# Search over strain along [0001] under uniaxial stress for a target mean nearest-neighbour distance in GaInAsP (P3m1)

For GaInAsP (P3m1), the strain along [0001] under uniaxial stress is adjusted until the mean nearest-neighbour distance comes to 2.4332 Å, within 0.0010 Å. The mean nearest-neighbour distance is calculated with PBEsol in VASP. Runs are available only at -3, -2, -1 and 0 %.

The first run, at 0 %, gives 2.4544 Å. So far the result is too high. Because stretching a crystal usually moves its atoms apart, the search moved to -2 %. That run gave 2.4394 Å. A linear estimate from the last two runs puts the target near -2.8 %. The closest setting is -3 %, which gives 2.4329 Å. This value lies close enough to the target of 2.4332 Å. The search is complete.